Looking for a target density among crystals of three elements

Using PBEsol in VASP, we calculate the density of 10 crystals of three elements one by one until one comes within 0.100 g/cm³ of 5.806 g/cm³.

For each candidate the mean atomic mass is already available:

\begin{tabular}{lr}
\hline
candidate & mean atomic mass (u) \\
\hline
NbGaO4 (P2\_1/c) & 38 \\
Sn3Te2Se (C2/m) & 115 \\
CaHgP (P-62m) & 91 \\
GeSnC12 (R3m) & 24 \\
ZnSnBi2 (R3m) & 151 \\
CdAl2O4 (Cmcm) & 33 \\
Ca2AuO3 (C2/m) & 54 \\
TiCdBi2 (R3m) & 145 \\
CoCu3Ag (I4mm) & 71 \\
ZnBe3Te4 (R3m) & 75 \\
\hline
\end{tabular}

In earlier results for crystals of three elements, the crystals with a higher density were mostly the ones with a higher mean atomic mass, so we use the mean atomic mass to guide the search. We start with TiCdBi2, which gives 8.556 g/cm³. To bring the value down, we choose a crystal with a lower mean atomic mass, namely CoCu3Ag (71 u). The result is 9.665 g/cm³. For CoCu3Ag, the value went the wrong way despite the rule of thumb. Clearly the mean atomic mass does not tell the whole story, but we keep going. To bring the value down, we choose a crystal with a lower mean atomic mass, namely GeSnC12 (24 u). The result is 5.166 g/cm³. Drawing a straight line through the last two points, the target should be near a mean atomic mass of 31 u. We take CdAl2O4 (33 u), the nearest one left, and get 5.739 g/cm³. So this crystal matches within the tolerance, and the search stops here.